We search 11 crystals that contain sulfur for one with an effective hole mass of 0.57 mₑ. A deviation of up to 0.01 mₑ is accepted. Each candidate is calculated in turn with r2SCAN+D3(BJ) in VASP. All structures had already been relaxed with r2SCAN. This is a different method from the one used for the values.

Earlier calculations give the band gap of each candidate. The table lists them.

| candidate | structure | band gap (eV) |
|---|---|---|
| Be2SeS | I-42d | 3.279 |
| CdAg2HgAs2S6 | P1 | 1.645 |
| ZnCu2SnSeS3 | C2 | 0.404 |
| Zn2Cd2SeS3 | R3m | 0.967 |
| Zn3HgSe2S2 | Pmm2 | 1.131 |
| Cd4TeSe2S | Pmm2 | 0.825 |
| Cd3HgSe2S2 | Pmm2 | 0.716 |
| Ge4Se7S | C2 | 2.057 |
| Zn5PbS6 | P3m1 | 0.704 |
| Cd5Te2SeS2 | R3m | 0.435 |
| LuAgSeS | I4_1md | 1.233 |

Among crystals that contain sulfur, a larger band gap mostly goes with a larger effective hole mass. Earlier results show this. We use it to choose the next candidate. The first candidate is Cd4TeSe2S. Its effective hole mass comes out at 0.26 mₑ. The result is too low. The search moves to a larger band gap. The next candidate is Ge4Se7S, at 2.057 eV. It yields 0.54 mₑ. The value lies below the target. So the next candidate should have a larger band gap. We take Be2SeS, whose band gap is 3.279 eV. The result is 0.57 mₑ. The result lies within the tolerance. So this is the crystal sought.